### Finding a target minimum direct gap among crystals of two elements

Among 13 crystals of two elements, which one comes to a minimum direct gap of 1.5 eV, within 0.2 eV? To find out, PBE+SOC calculations are run in Elk 10.4.9, one crystal at a time. Structural relaxation was done first, with r2SCAN, and the calculations here were run on the resulting structures. Each candidate's mean atomic mass is known beforehand:

| candidate | mean atomic mass (u) |
|---|---|
| BaS (rock salt) | 85 |
| TlCl (rock salt) | 120 |
| CsBr (CsCl type) | 106 |
| CsAu (CsCl type) | 165 |
| SrS (rock salt) | 60 |
| NaCl (rock salt) | 29 |
| RbBr (rock salt) | 83 |
| RbCl (rock salt) | 60 |
| CaO (rock salt) | 28 |
| BaO (rock salt) | 77 |
| KBr (rock salt) | 60 |
| InCl (rock salt) | 75 |
| LiCl (rock salt) | 21 |

To choose among the candidates, we use what earlier results show for crystals of two elements: a higher mean atomic mass mostly comes with a smaller minimum direct gap.

The first candidate is CsBr, with a minimum direct gap of 4.3 eV.

Above the target. Next is CsAu, with a mean atomic mass of 165 u, which is higher. The calculation gives 1.4 eV.

The result is within the tolerance. This is the crystal we were searching for.